Problem: which of 14 crystals that contain nitrogen has a band gap of 1.596 eV, within 0.100 eV? The band gap is calculated with PBEsol+D3(BJ) in GPAW, one candidate at a time. The structures used here are those relaxed with PBE. The table below gives the known mean atomic mass of each candidate.

```
candidate	structure	mean atomic mass (u)
AlGa2BN4	Pm	29.16
GaInN2	I-42d	53.14
GaAlN2	Cm	31.18
Si2GeN4	Cc	26.40
AlGa2AsPN	C222_1	47.72
GaInN2	P-6m2	53.14
Sn3N4	P6_3/m	58.88
InN	wurtzite	64.41
ZnAl6SnN8	Pm	28.63
Al2Ga4AsP2N3	C2	42.65
GaInN2	Pmc2_1	53.14
Al2InN3	Imm2	35.13
GaInN2	Pna2_1	53.14
Ge3Sn3N8	R3	49.01
```

For crystals that contain nitrogen, earlier results indicate that the band gap is mostly smaller where the mean atomic mass is higher. The choice of candidates follows this trend.

The search begins with Si2GeN4, which gives 3.162 eV. The value is above the target. The next candidate, Al2Ga4AsP2N3, has a higher mean atomic mass of 42.65 u and yields 0.212 eV. Fitting a straight line to the last two results gives a mean atomic mass of roughly 35.03 u. Of those left, Al2InN3 (35.13 u) is nearest, and its value is 1.601 eV. This crystal meets the target 1.596 eV within the tolerance, so it is the one sought. The search ends after three runs.